Calculations with SevenNet-0 in SevenNet 0.13.0, carried out for one candidate at a time, are used to find which of 15 crystals that contain platinum has a maximum zone-centre phonon frequency without LO shift of 331.2 cm⁻¹ within 10.0 cm⁻¹. Earlier calculations give the mean nearest-neighbour distance of each candidate, as listed in the following table.

| candidate | structure | mean nearest-neighbour distance (Å) |
|---|---|---|
| PtW3Si5 | Imm2 | 2.5240 |
| FeNi2Pt | Pmm2 | 2.5180 |
| Pd3PtTe4 | P-3m1 | 2.7833 |
| Fe2CoPt | I4/mmm | 2.5899 |
| Fe2NiPt | I4/mmm | 2.5794 |
| MnPtO2 | R-3m | 2.0211 |
| Nb6GaPt | Pm-3 | 2.6726 |
| PtRuSiGe | Pmn2_1 | 2.4449 |
| MnFePt6 | P4/mmm | 2.7395 |
| Ni7PtSi4 | Pmm2 | 2.3392 |
| MnCoNi5Pt | Pmmm | 2.4770 |
| Pd2Pt2Si3Ge | Pm | 2.4650 |
| Mn2FePt9 | P4/mmm | 2.7561 |
| Co2NiPt | I4/mmm | 2.5735 |
| Fe2PtRu | P4/mmm | 2.6205 |

Earlier calculations on crystals that contain platinum indicate that mean nearest-neighbour distance and maximum zone-centre phonon frequency without LO shift mostly move in opposite directions: a larger mean nearest-neighbour distance usually accompanies a lower maximum zone-centre phonon frequency without LO shift. The candidates are chosen accordingly.

1. The search begins with MnPtO2, whose maximum zone-centre phonon frequency without LO shift comes out as 569.7 cm⁻¹.
2. Since the result is too high, PtRuSiGe is chosen next for its larger mean nearest-neighbour distance (2.4449 Å). Its calculation yields 323.0 cm⁻¹.

This crystal is therefore the one sought, and the search ends.